The task is to find the pressure at which the mean nearest-neighbour distance of HfTiPb2O6 (P4/mmm) reaches 2.167 Å, within 0.002 Å. SevenNet-0 calculations in SevenNet provide the answer. The available runs cover 0, 3, 6 and 9 GPa and no settings in between.

Starting at 9 GPa, the result is 2.134 Å. The current result is too low, and pressure usually brings the atoms closer together. The search therefore tries 6 GPa next and obtains 2.144 Å. A linear estimate from the last two results points to roughly -0.9 GPa, so the next run goes to 0 GPa, the closest available setting, and returns 2.167 Å. This lies within the tolerance around the target of 2.167 Å, so the search stops after three runs.